## Finding the thickness of a film with (001) faces that gives Ga2O3 (C2/m) a chosen electron affinity

The aim was to find the thickness of a film with (001) faces that brings the electron affinity of Ga2O3 (C2/m) to 5.320 eV, within 0.003 eV. I calculated it with r2SCAN in the unnamed code. I can only run the calculation at the following settings: 5.6, 11.3, 16.9 and 22.6 Å.

A first calculation at 5.6 Å gives 5.011 eV. My first run used a setting at one end of the range, and its value came out too low. That leaves only the settings on one side, so I ran 11.3 Å next. It gives 5.297 eV. Not yet far enough, though in the right direction. At 22.6 Å the result is 5.321 eV. That is close enough to 5.320 eV. The search ends at 22.6 Å, with 5.321 eV.

The following table repeats each run described above, in the sequence in which it was made.

| thickness (Å) | electron affinity (eV) |
|---|---|
| 5.6 | 5.011 |
| 11.3 | 5.297 |
| 22.6 | 5.321 |